The question for this entry: which of 11 films that contain silver has a density of states near the Fermi level of 0.34 states/eV per atom, within 0.02 states/eV per atom? We calculate the density of states near the Fermi level with r2SCAN in the unnamed plane-wave code, one candidate at a time. The table below lists the mean nearest-neighbour distance of each candidate, taken from earlier calculations.

```
candidate          crystal structure                     film  mean nearest-neighbour distance (Å)
Th4ZnAg(101)                       –   9 Å, Zn at the surface                                 3.05
Y4InAgHg2(11-20)                R-3m                   12.9 Å                                 3.12
ThAg2(11-20)                  P6/mmm                    9.6 Å                                 2.94
Zn2Al21Ag5(11-20)                  –  10 Å, Zn at the surface                                 2.72
AgAu2Pt3(100)                     C2                    7.0 Å                                 2.76
YMgAg(10-10)                   P-62m                   19.6 Å                                 2.91
AgPtBi2(10-10)                 P-3m1                    3.8 Å                                 2.78
ZnCuAgPt(110)                      –   9 Å, Ag at the surface                                 2.60
Ni3Ag2Sn2(010)                    Cm                    6.0 Å                                 2.51
In8Cu3Ag3Sn4(100)                  –  10 Å, Sn at the surface                                 2.74
Ag2Pt(001)                         –  12 Å, Pt at the surface                                 2.83
```

A useful guide for films that contain silver: in earlier results, a larger mean nearest-neighbour distance mostly came with a higher density of states near the Fermi level. We choose candidates with this in mind.

1. We start with Y4InAgHg2(11-20), which gives 0.82 states/eV per atom.
2. That is too high, so next we take a crystal with a smaller mean nearest-neighbour distance: Ag2Pt(001), whose mean nearest-neighbour distance is 2.83 Å. It gives 0.54 states/eV per atom.
3. From the two latest results, a straight line gives a mean nearest-neighbour distance of roughly 2.62 Å. Among those left, ZnCuAgPt(110) is nearest with 2.60 Å, and its result is 0.34 states/eV per atom.

With 0.34 states/eV per atom, ZnCuAgPt(110) meets the target of 0.34 states/eV per atom, so we stop here after three runs.